We look for the strain along [001] under uniaxial stress that brings the mean nearest-neighbour distance of TeSe3 (P4/mmm) to 2.881 Å, allowing a deviation of 0.001 Å. The runs are r2SCAN+D3(BJ) calculations carried out in VASP. Here the available settings are -0.8, 0, +0.8 and +1.6 %, and results exist for no others.

The search opens with a run at 0 %, which gives 2.877 Å.

That lies below the target. To learn which way to move, we add a run at −0.8 %, which gives 2.881 Å.

Since this lies within the tolerance of the target value, we stop here, having made two runs in total.